To find the pressure that gives Ge11Sn5 (P3m1) a mean nearest-neighbour distance of 2.489 Å (within 0.002 Å), I ran a series of GFN1-xTB calculations in tblite. Of all the settings one might want, only 0, 1, 2 and 3 GPa can actually be computed.

I started at 0 GPa, which gives 2.519 Å. The value so far is too high. Since pressure usually brings the atoms closer together, the next setting to try is 1 GPa, which gives 2.508 Å. A linear estimate based on the last two runs suggests 2.7 GPa. The closest setting is 3 GPa, and the calculation there gives 2.489 Å. That falls within the tolerance around the target, which ends the search.